**Effect of biaxial strain in the (001) plane on the strain normal to the plane of Al2Os (I4/mmm)**

The aim is the biaxial strain in the (001) plane giving Al2Os (I4/mmm) a strain normal to the plane of 0.946 %, within 0.100 %, found by PBEsol calculations in the unnamed plane-wave code. The computed data cover only the settings -1.6, -0.8, +0.8 and +1.6 %.

The first run, at -0.8 %, gives 0.582 %. It is known that a crystal that is stretched in a plane usually gets thinner across it. As the value obtained so far is too low, -1.6 % is chosen next and yields 1.219 %. The target of 0.946 % lies between the results for the adjacent settings -1.6 % and -0.8 %, neither of which is within the tolerance. The search therefore ends without a match. The nearest result, 1.219 %, belongs to -1.6 %, and linear interpolation places the target at about -1.26 %.